At which shear strain between [010] and [100] does the mean nearest-neighbour distance of Si5Ge6Sn (Pm) come to 2.4611 Å? We accept results within 0.0004 Å. The calculations use GFN1-xTB in tblite 0.8.0. Only the following settings are possible for the runs: 0, +1.8, +3.6 and +5.4 %.

We start at 0 %. The result is 2.4628 Å.

The search started at one end of the range, and the result was too high. That leaves only the settings on one side. I chose +1.8 % for the next run. The result was 2.4610 Å. So the target of 2.4611 Å is met within the tolerance. It took two runs.